For HfSi4GeN8 (I-4), the goal is a mean nearest-neighbour distance of 1.7544 Å, with a tolerance of 0.0009 Å. The setting to vary is the biaxial strain in the (001) plane, and each run is a PET-MAD-S 1.6 calculation in UPET. The available runs cover -4.5, -3, -1.5 and 0 % and nothing in between.

The search opens at 0 %, where the result is 1.7619 Å. It is known that stretching a crystal usually moves its atoms apart. With the current value too high, the search moves to -1.5 % and obtains 1.7572 Å. A linear estimate from the last two results points to about -2.4 %. We run the nearest available setting, -3 %, and get 1.7528 Å. The result for -3 % and the result for -1.5 % lie on either side of 1.7544 Å, and these two settings are neighbours, so nothing in between is available. Neither value is within the tolerance. The closest is 1.7528 Å, obtained with -3 %, and a straight line between the two results reaches the target at about -2.5 %.